Finding the pressure that gives ZnSnO2 (P4mm) a wanted band gap

We want the band gap of ZnSnO2 (P4mm) to come to 0.78 eV, within 0.01 eV, by changing the pressure. Calculations with LDA in VASP 6.6.1 show when it does. The crystal structures were relaxed beforehand with another method, r2SCAN+D3(BJ). Only the settings 0, 1, 2 and 4 GPa are available for runs.

Start with 0 GPa: the result is 0.70 eV. The first result, taken at an end of the range, was too low. That leaves settings on one side only, so we go on with 2 GPa, which yields 0.84 eV. A linear estimate from the last two runs points to about 1.1 GPa, so we run at 1 GPa, the closest setting, and get 0.79 eV. This is within the tolerance, so the search stops here.